For MnZnAlCu (P4mm), which pressure brings the volume per atom to 12.21 Å³, give or take 0.05 Å³? We find out by running MACE-MPA-0 in MACE 0.3.16. Keep in mind that the runs are limited to 0, 4, 8 and 12 GPa.

A first run at 0 GPa comes out at 13.19 Å³.

So far the result is too high. We know that pressure lowers the volume per atom. That points us to 8 GPa, and this run gives 12.46 Å³.

A straight line through the last two runs reaches the target at about 10.7 GPa. The nearest available setting is 12 GPa, and it gives 12.18 Å³.

That meets the target, so we stop after three runs.